This search looks among 8 crystals of space group I4/mmm that contain oxygen for a bulk modulus of 105 GPa, within 3 GPa, calculating one candidate at a time with SevenNet-0 in SevenNet 0.13.0. From earlier calculations, the mean nearest-neighbour distance is known for every candidate:

| candidate | mean nearest-neighbour distance (Å) |
|---|---|
| Mg5Cd2O7 | 2.119 |
| Mn2CuO3 | 2.167 |
| Mg6CdO7 | 2.103 |
| Ba3Sn2O7 | 2.266 |
| Sr4TaNbAl2O12 | 2.101 |
| Ca2ZnCl2O2 | 2.350 |
| Ba2CaNb4PbO12 | 2.218 |
| SrCaCo2O4 | 2.129 |

Earlier results for crystals of space group I4/mmm that contain oxygen show that those with a larger mean nearest-neighbour distance mostly have a lower bulk modulus, and this guides the choice.

1. Mn2CuO3 is the first candidate. Its bulk modulus is 141 GPa.
2. Since the result is too high, Ba3Sn2O7 is chosen for its larger mean nearest-neighbour distance (2.266 Å). It gives 106 GPa.

The search is complete, since this crystal's result is within the tolerance.